Search over share of In replaced by Ga for InN (zinc blende). Target bulk modulus: 153.7 GPa within 2.0 GPa. Each run is a SevenNet-l3i5+D3(BJ) calculation in SevenNet 0.13.0. The choice is limited to 0, 25, 50, 75 and 100 %. Runs at other settings are not possible.

The first run is at 100 %. It gives 178.5 GPa. Run one was at an extreme setting. The value was above the target. Only one direction is left to search. 50 % was tried next. Result: 152.7 GPa. This lies within the tolerance. The search ends. Interpolation between the runs puts exactly 153.7 GPa at about 51.9 %.